## Target uniaxial stress of MgCd3O4 (P3m1): search over strain along [0001] under uniaxial stress

Sought: the strain along [0001] under uniaxial stress at which MgCd3O4 (P3m1) has a uniaxial stress of 0.777 GPa, within 0.070 GPa. Calculated with AM05 in Quantum ESPRESSO. The settings open to calculation are -1, -0.5, +0.5 and +1 %, and no others.

The first run, at −0.5 %, gives −0.352 GPa.

So far the result is too low, and because more stretching needs more tensile stress, the search moves to +1 %: 0.803 GPa. That is close enough to the target, so the search stops here.